Here the strain along [110] under uniaxial stress is varied until the band gap of SiO2 (rutile) comes to 7.842 eV, allowing 0.020 eV either way. Each run is a G0W0@PBE calculation in VASP 6.6.1. Before these calculations, the structures had been relaxed with a different method, PBE. Only the following settings can be run: -1.2, 0, +1.2 and +2.4 %.

At 0 % the result is 7.770 eV. This is too low. One run does not show which direction to move in, so the second run is at -1.2 %, giving 7.886 eV. The neighbouring settings -1.2 % and 0 % give results on either side of 7.842 eV, but both miss the tolerance, and there is nothing in between to try. The better of the two is -1.2 %, with 7.886 eV. Linear interpolation between them suggests the target would be reached at about -0.7 %.